**Crystals of 5 elements screened for a wanted mean nearest-neighbour distance**

We searched 11 crystals of 5 elements for one with a mean nearest-neighbour distance of 1.95 Å, within 0.02 Å. Each candidate was calculated in turn with WC in GPAW 26.7.0.

Below, the candidates are listed with their known mean atomic mass.

```
candidate	structure	mean atomic mass (u)
BaSrZnWO6	F-43m	57.0
CdAgAuSiSe4	I-4	95.2
ScAlGaInO6	R3	35.2
KPTeH2O3	Cm	31.0
MgZnAl2Ga2O8	Imm2	29.4
Mg2ZnCdSeS3	Amm2	50.2
CaAlInTe2S2	C2	71.6
Al3Ga3Sb2As3P	P31m	65.8
GaInCdSiAs4	I-4	78.1
AlInHgTe2S2	C2	94.5
BaCaCoWO6	F-43m	51.6
```

For crystals of 5 elements, earlier results show that the mean nearest-neighbour distance is mostly larger where the mean atomic mass is higher. The search made use of this.

Al3Ga3Sb2As3P was calculated first. It gives 2.46 Å. The result exceeds the target. MgZnAl2Ga2O8, with its lower mean atomic mass of 29.4 u, gives 1.94 Å. The result is within the tolerance, so the search ends with this crystal after two runs.